**Searching crystals that contain yttrium for a target minimum direct gap**

We sought to identify which of 13 crystals that contain yttrium has a minimum direct gap of 1.3 eV, to within 0.1 eV, by calculating the minimum direct gap of one candidate at a time with PBE in the unnamed code.

The table below gives the mean nearest-neighbour distance of every candidate as known from previous calculations.

```
candidate         structure  mean nearest-neighbour distance (Å)
Y2Si3N4O3           P-42_1m                                1.804
Y2ScInN4             I4/mmm                                2.331
YAlGa2N4                R3m                                2.167
YSc3InN5                R3m                                2.296
LaYSc2O6             P4/mmm                                2.186
YScO3      cubic perovskite                                2.171
YScAl2O6              I-42m                                1.953
LaYTa2S8                 Cm                                2.455
Y3AlN4                 R-3m                                2.343
KYHf2O6               Fm-3m                                2.229
Y2GeSnO7                 Cm                                1.923
La2YAl3O9            P4/mmm                                2.037
CsYWMoO8               P3m1                                1.950
```

In previous work on crystals that contain yttrium, crystals with a larger mean nearest-neighbour distance were found for the most part to have a smaller minimum direct gap. This observation informed the order in which candidates were examined.

The search started with CsYWMoO8, yielding 4.2 eV. With the result above the target, the search moved to LaYTa2S8, whose mean nearest-neighbour distance is larger at 2.455 Å, and obtained 0.6 eV. Linear estimation from the two most recent results points to a mean nearest-neighbour distance of about 2.357 Å. Among the remaining crystals, Y3AlN4, with 2.343 Å, is closest and gave 1.2 eV. As the value lies within the tolerance, this is the crystal sought, found after three runs.